Determination of the biaxial strain in the (0001) plane at which GaN (wurtzite) attains a target minimum direct gap

The biaxial strain in the (0001) plane at which the minimum direct gap of GaN (wurtzite) reaches 1.663 eV, within 0.010 eV, was sought by calculations at the PBEsol level with VASP 6.6.1. Only the settings -2, -1, 0, +1 and +2 % can be used for the runs.

The search was started at 0 %. The result was 1.901 eV.

With the value above the target and only one run available, a second point was required. At −2 %, 1.962 eV was obtained.

The previous change increased the deviation from the target. The direction was therefore reversed, and a run at +1 % gave 1.806 eV.

The target was approached but not reached. The setting was therefore advanced to +2 %, which gave 1.666 eV.

The target of 1.663 eV is thus met within the tolerance, and the search is ended after four runs.